In this example, runs with PET-MAD-S 1.6 in UPET are made at different settings of biaxial strain in the (0001) plane until the density of Hf2CN (R-3m) lies within 0.030 g/cm³ of 13.521 g/cm³. Only the settings -3, -2, -1 and 0 % can be computed.

We begin at 0 %, which yields 13.149 g/cm³. The value so far is too low. Since stretching a crystal usually lowers its density, the next setting is -1 %, which gives 13.333 g/cm³. A linear estimate gives about -2.0 %. The next run uses the nearest available setting, -2 %, and yields 13.524 g/cm³. This agrees with the target of 13.521 g/cm³ to within the tolerance, which ends the search after three runs.

All runs described above are collected in the following table in the order of execution.

\begin{tabular}{lr}
\hline
strain (\%) & density (g/cm³) \\
\hline
0 & 13.149 \\
-1 & 13.333 \\
-2 & 13.524 \\
\hline
\end{tabular}